We have 9 films with (100) faces and want the one whose minimum direct gap is 2.422 eV, within 0.070 eV. Each candidate gets its own r2SCAN calculation in the unnamed plane-wave code, one after another.

Each candidate's mean nearest-neighbour distance is already known from earlier calculations, and the table below lists them:

```
candidate,crystal structure,film,mean nearest-neighbour distance (Å)
KLaTiO4(100),P4/nmm,5.7 Å,2.090
Zn4CdTe4Se(100),Imm2,4.3 Å,2.520
Cd3SeS2(100),Imm2,4.2 Å,2.483
Li2GeO3(100),Cmc2_1,9.7 Å,1.788
SrHfO3(100),Pnma,5.8 Å,2.075
LiInO2(100),I4_1/amd,6.5 Å,2.121
ThSO(100),P4/nmm,9.8 Å,2.511
Al4GaSb5(100),Imm2,4.3 Å,2.607
ZrSO(100),P4/nmm,10.7 Å,2.308
```

Among earlier results for films with (100) faces, those with a larger mean nearest-neighbour distance mostly have a smaller minimum direct gap, so that is what guides the choice here.

The first candidate is SrHfO3(100), with a minimum direct gap of 3.748 eV. The result is too high, so a crystal with a larger mean nearest-neighbour distance comes next: ThSO(100), with a mean nearest-neighbour distance of 2.511 Å. It gives 2.318 eV. Drawing a straight line through the last two points, the target should sit near a mean nearest-neighbour distance of 2.479 Å. The closest remaining candidate is Cd3SeS2(100), at 2.483 Å, which gives 2.420 eV. That matches the target of 2.422 eV, so this is the crystal the search was after.